CaZrO3 (Pnma): finding the share of O replaced by S that gives the wanted volume per atom

At which share of O replaced by S does the volume per atom of CaZrO3 (Pnma) come to 20.003 Å³, within 0.500 Å³? We run SevenNet-l3i5 calculations in SevenNet to find out. We restrict the search to 0, 16.7, 58.3, 91.7 and 100 %, since the setup allows runs at these settings only.

We start at 16.7 % and get 14.886 Å³. Since the value is too low and one point gives no direction, we make a second run at 0 %. It yields 13.324 Å³. The last two runs define a straight line that meets the target at roughly 71.4 %. We take 58.3 %, the nearest available setting, and obtain 19.733 Å³. That meets the tolerance, and the search for 20.003 Å³ ends here.